## Selection by density of states near the Fermi level among crystals of space group F-43m

This section searches 11 crystals of space group F-43m for one whose density of states near the Fermi level is 0.404 states/eV per atom, within 0.020 states/eV per atom. Each candidate is calculated separately with PBEsol in GPAW 26.7.0. The table below lists the volume per atom of each candidate as obtained in earlier calculations.

```
candidate  volume per atom (Å³)
VAlFeCo                   11.44
Be4GaRe                    9.90
CoNi2Pd                   11.77
Na2AuSn                   20.96
LiInAgPd                  16.15
LiAlPtSn                  16.06
TaW2Mo                    15.98
AgAu2Bi                   19.97
CaLiGa2                   19.04
CaZrFe4                   14.31
Li2PtSb                   15.55
```

The choice was guided by a trend found in earlier results for crystals of space group F-43m: where the volume per atom is larger, the density of states near the Fermi level is mostly lower. Starting with CaLiGa2, the calculated value is 0.486 states/eV per atom. Since the result is too high, AgAu2Bi is chosen next for its larger volume per atom of 19.97 Å³. Its calculated value is 0.398 states/eV per atom. The calculation for AgAu2Bi gives 0.398 states/eV per atom, within the tolerance of the target. In total, two runs were made.